### Target band gap of Sn3PbO4 (Cm): search over pressure

Which pressure gives Sn3PbO4 (Cm) a band gap of 1.313 eV, within 0.009 eV? This is determined with PBE in Quantum ESPRESSO. All calculations used structures relaxed earlier with rev-vdW-DF2. Runs are possible only at the following settings: 0, 0.5, 1 and 2 GPa.

At 0 GPa the result is 1.341 eV. Run one, at the limit of the range, gave too high a value, which leaves the settings on one side. Of these, 0.5 GPa is next and yields 1.296 eV. The search ends without a match. The results for 0 GPa and 0.5 GPa, which are neighbours, bracket 1.313 eV, yet both fall outside the tolerance. The closest is 0.5 GPa at 1.296 eV, and linear interpolation puts the target near 0.31 GPa.